A search through crystals that contain nitrogen for a given minimum direct gap

Which of 14 crystals that contain nitrogen has a minimum direct gap of 4.188 eV, within 0.100 eV? We calculate the minimum direct gap for one candidate at a time. Each run uses PBE+D3 in CP2K. The structures used here come from an earlier relaxation with PBEsol. The mean atomic mass is already known for each candidate. The table lists it.

| candidate | structure | mean atomic mass (u) |
|---|---|---|
| Al5GaN6 | P31m | 24.1 |
| Al2GaIn3N6 | Cm | 46.0 |
| Al3GaIn2N6 | Cm | 38.7 |
| Mg2SiSnN4 | I-4 | 31.4 |
| Ge2SiN4 | I-42d | 32.8 |
| Si3Ge3N8 | P-6 | 29.6 |
| AlN | wurtzite | 20.5 |
| Ge2SiN4 | P2_1/m | 32.8 |
| Ge3N4 | P6_3/m | 39.1 |
| MgSiN2 | Pna2_1 | 20.1 |
| AlGa4N5 | R3m | 37.6 |
| Ge2SiN4 | Cc | 32.8 |
| SiGeN2O | P2_1 | 28.9 |
| Zn2SiGeN4 | Pc | 35.9 |

Among crystals that contain nitrogen, a higher mean atomic mass mostly goes with a smaller minimum direct gap. This is known from earlier results. It guides the choice of candidates.

We start with MgSiN2. The result is 4.572 eV. The last result is too high. We therefore try Al5GaN6, whose mean atomic mass of 24.1 u is higher. This gives 3.793 eV. By a straight line through the last two results, we need a mean atomic mass of about 22.1 u. AlN has 20.5 u, the nearest value left. Its result is 4.133 eV. The value agrees with 4.188 eV within the tolerance. So this crystal is the one we wanted.